### Tuning the mean nearest-neighbour distance of Cu2HgSiS4 (I-42m) by pressure

We run GPAW with PBEsol at several values of the pressure until the mean nearest-neighbour distance of Cu2HgSiS4 (I-42m) lies within 0.003 Å of 2.198 Å. Runs are possible only at 0, 2, 4, 6 and 8 GPa, and the search therefore stays within this set.

At 0 GPa, the first calculation yields 2.239 Å. So far the value is too high. We know that pressure usually brings the atoms closer together. The next run therefore uses 4 GPa and returns 2.211 Å. A straight line through the two latest runs points to about 5.9 GPa. The closest available setting, 6 GPa, returns 2.199 Å. The result meets the target of 2.198 Å within the tolerance, so the search stops here.

All runs from this protocol appear below, in the order we carry them out.

| pressure (GPa) | mean nearest-neighbour distance (Å) |
|---|---|
| 0 | 2.239 |
| 4 | 2.211 |
| 6 | 2.199 |